To find which of 9 crystals that contain bismuth reaches a density of 6.275 g/cm³ to within 0.200 g/cm³, candidates were calculated in turn using PBEsol as implemented in VASP.

The candidates are listed below together with their known mean atomic masses.

```
candidate	structure	mean atomic mass (u)
AlNi4Bi	Cmmm	78
LiBiSe2	P4/nmm	93
Nb2BiN	R-3m	102
BiS2	P2_1/c	91
BiTe	rock salt	168
BBi	rock salt	110
La2Bi2S4OF	P-4m2	86
BBi	NiAs type	110
Mg9BiSb5	P31m	69
```

Among crystals that contain bismuth, a higher mean atomic mass has in earlier results mostly gone with a higher density, which served as a guide in choosing the next candidate.

The initial candidate, Mg9BiSb5, has a calculated density of 4.404 g/cm³. Too low a value calls for a higher mean atomic mass, so LiBiSe2, with 93 u, follows and gives 6.286 g/cm³. This crystal is therefore the one that was sought, and the search ended there.